The aim is to find the strain along [100] under uniaxial stress at which TaWO4 (P-42_1m) has a transverse strain of 1.2 % (tolerance 0.1 %). Calculations were run with r2SCAN in VASP 6.6.1. The available settings are limited to -3, -1.5, +1.5 and +3 %.

The first run, at +3 %, gives -1.2 %. The value so far is too low. Since a crystal that is stretched in one direction usually shrinks across it, the next run used -1.5 %, which gave 0.6 %. On a straight-line estimate the target falls at about -3.0 %, so the next run is at the nearest setting, -3 %. It gives 1.2 %. That lies close enough to 1.2 %, and the search stops after three runs.

Below is a complete list of the runs described in this section, in chronological order.

<table>
<tr><th>strain (%)</th><th>transverse strain (%)</th></tr>
<tr><td>3</td><td>-1.2</td></tr>
<tr><td>-1.5</td><td>0.6</td></tr>
<tr><td>-3</td><td>1.2</td></tr>
</table>